The elastic constant C13 of Ga2O3 (R-3c) as a function of pressure: work so far

At which pressure does Ga2O3 (R-3c) reach an elastic constant C13 of 156 GPa, within 2 GPa? We settle this with PBEsol calculations done in VASP 6.6.1. The available settings are 0, 3, 6 and 12 GPa, and any answer must come from this list.

A first run at 0 GPa yields 130 GPa.

The first run already used the setting at the end of the range, and its value came out too low. Only settings on one side remain, so the next run used 3 GPa, which gave 142 GPa.

From a linear estimate through the last two points, the target lies near 6.5 GPa. We ran the closest available setting, 6 GPa, and obtained 155 GPa.

This result is inside the tolerance, so the search is complete.